Runs with PET-OMat-S in UPET 0.3.1 are used to find the biaxial strain in the (001) plane at which Zn3As2 (Ia-3) has a strain normal to the plane of 1.0 %, to within 0.2 %. Calculations are available only at the following settings: -2, -1, +1 and +2 %.

At -2 %, the first run yields 2.2 %. Because a crystal that is stretched in a plane usually gets thinner across it, a value that is too high points the search towards -1 %, where the result is 1.1 %. This is within the tolerance, and the search ends after two runs.